**Finding the strain along [001] under uniaxial stress that gives Sr2TiCoO6 (P4/mmm) a wanted density of states near the Fermi level**

We want the density of states near the Fermi level of Sr2TiCoO6 (P4/mmm) to come to 0.52 states/eV per atom, within 0.01 states/eV per atom, by changing the strain along [001] under uniaxial stress. Calculations with PBEsol in VASP show when it does. Only the settings 0, +1.5, +3 and +4.5 % are available for runs.

Start with 0 %: the result is 0.43 states/eV per atom. The first result, taken at an end of the range, was too low. That leaves settings on one side only, so we go on with +1.5 %, which yields 0.46 states/eV per atom. A linear estimate from the last two runs points to about +4.5 %, so we run at +4.5 %, the closest setting, and get 0.52 states/eV per atom. This meets the target of 0.52 states/eV per atom: +4.5 % gives 0.52 states/eV per atom, and the search ends after three runs.